The aim here is to find the biaxial strain in the (0001) plane at which AlInAs2 (R3m) attains a minimum direct gap of 1.13 eV, to within 0.01 eV. The answer comes from calculations with HSE06@PBE, run in GPAW 26.7.0. Before these calculations, the structures were relaxed with a different method, PBEsol. Calculations are available only at the following settings: -1, 0, +1 and +2 %.

The first run, at +1 %, gives 1.20 eV. Because the value is above the target and its trend is not yet known, the next run is placed at −1 %. It gives 1.28 eV.

A straight line through the previous two results meets the target at approximately +2.8 %. Running at the nearest available setting, +2 %, gives 1.13 eV. The result falls within the tolerance, which concludes the search.